## Which of the crystals of space group Imm2 has the wanted volume per atom

Search among 9 crystals of space group Imm2 for one with a volume per atom of 33.56 Å³, with a tolerance of 0.90 Å³. The volume per atom of each candidate is calculated in turn, with PBEsol in VASP.

Candidates and their known mean atomic mass:

```
candidate	mean atomic mass (u)
CsRbPdIBr5	94.6
Al2GaBi3	125.1
AlB2Sb3	69.0
MgZnHg3Te5	132.9
ZrHfNbN3	67.4
Mg2SnH2O5	24.9
Zr2TaRuO8	49.4
Hf3SiO4	78.4
HfTiTaN3	74.9
```

Guiding the choice: in earlier results for crystals of space group Imm2, those with a higher mean atomic mass mostly had a larger volume per atom.

For Mg2SnH2O5, the first candidate, the calculated volume per atom is 13.86 Å³. Since this falls short, a candidate with a higher mean atomic mass is chosen: CsRbPdIBr5 (94.6 u), which returns 32.85 Å³. Close enough to 33.56 Å³. This crystal is the one, found after two runs.